Finding the biaxial strain in the (001) plane that gives LaIrSi3 (I4mm) a target volume per atom

I look for the biaxial strain in the (001) plane at which the volume per atom of LaIrSi3 (I4mm) comes to 17.11 Å³, within 0.03 Å³, using PBEsol in the unnamed code. I can give results for -3, -2, -1 and 0 % only, since these are the settings at which runs are possible.

The first run, at 0 %, gives 17.77 Å³. So far the result is too high, and stretching a crystal usually gives it more volume. I therefore tried -1 % next and got 17.55 Å³.

The last two runs, joined by a straight line, point to about -3.0 %. I take -3 % as the nearest setting and obtain 17.10 Å³. This result is within the tolerance, which ends the search after three runs.